Using VASP 6.6.1 and PBEsol, we sought the strain along [110] under uniaxial stress at which the volume per atom of Rb3Bi (Fm-3m) comes to 44.544 Å³, with a tolerance of 0.030 Å³. The calculations are limited to -1.6, -0.8, 0, +0.8 and +1.6 %.

A first calculation at +0.8 % yields 44.402 Å³. +1.6 % is run next, because the value is too low and stretching a crystal usually gives it more volume. It gives 44.541 Å³. That is within tolerance, so no further run is needed. The search took two runs.